Choosing pressure to set the electron mean free path at 300 K of CaCuO2 (P4/mmm)

The aim is to find the pressure at which CaCuO2 (P4/mmm) has an electron mean free path at 300 K of 34 nm, to within 1 nm. I use PBEsol in the unnamed code. Runs are available at 0, 5, 10 and 20 GPa and at no other settings.

I start at 0 GPa and obtain 31 nm.
My first run used the setting at one end of the range, and its result came out too low. That leaves only settings on one side, so I ran 10 GPa next, which gives 38 nm.
A straight line through the last two runs reaches the target at about 4.3 GPa. The nearest available setting is 5 GPa, which gives 35 nm.
This result lies within the tolerance of the target, and I stop after three runs.